Which biaxial strain in the (0001) plane gives ZrNb3C4 (R-3m) the strain normal to the plane we want

What biaxial strain in the (0001) plane puts the strain normal to the plane of ZrNb3C4 (R-3m) at -1.21 %? Within 0.30 % is good enough. We try settings one by one with PET-OMAD-S in UPET 0.3.1. The choices are -3, -1.5, +1.5 and +3 %. Those are the only settings we can run.

At -1.5 %, the result is 1.35 %. That's our starting point.

Our value is too high. Because a crystal that is stretched in a plane usually gets thinner across it, the next step is +3 %. It gives -2.45 %.

The straight line through the last two results reaches the target near +1.5 %. So next is +1.5 %, the closest we have. That gives -1.30 %.

Close enough to -1.21 %. We can stop.